I ask which of 12 crystals of space group P-6m2 that contain iridium has a density of states near the Fermi level of 0.43 states/eV per atom, within 0.04 states/eV per atom, and calculate the density of states near the Fermi level one candidate at a time with PBE in FLEUR. For the crystal structures, I relied on a prior relaxation performed with PBEsol. I use the known mean atomic mass of the candidates, given below, to guide the search.

| candidate | mean atomic mass (u) |
|---|---|
| IrRu3 | 123.9 |
| Ga6CuIr | 84.3 |
| IrMo3 | 120.0 |
| Pt3Ir | 194.4 |
| RhIr3 | 169.9 |
| Cu6RhIr | 84.6 |
| Co3Ir | 92.3 |
| Ir4SiGe | 144.9 |
| FeNiIr2 | 124.7 |
| Pd2IrRuGe2 | 108.6 |
| Al3Ir | 68.3 |
| Ag3Ir | 129.0 |

Among crystals of space group P-6m2 that contain iridium, a higher mean atomic mass has mostly gone with a higher density of states near the Fermi level in earlier results, and I rely on this to choose among the candidates.

A first calculation for Ag3Ir yields 0.67 states/eV per atom. Too high. A crystal with a lower mean atomic mass comes next, namely Pd2IrRuGe2 at 108.6 u, which gives 0.72 states/eV per atom. Pd2IrRuGe2 does not follow the rule of thumb, indicating that factors other than the mean atomic mass also count. With the result above the target, I move to Cu6RhIr, whose mean atomic mass of 84.6 u is lower. The calculation gives 0.89 states/eV per atom. The value for Cu6RhIr runs against the expected trend, so I cannot rely on the mean atomic mass alone. Since the value is too high, the next candidate should have a lower mean atomic mass. I take Al3Ir (68.3 u), which yields 0.42 states/eV per atom. The value agrees with 0.43 states/eV per atom within the tolerance, so this crystal is the answer to the search.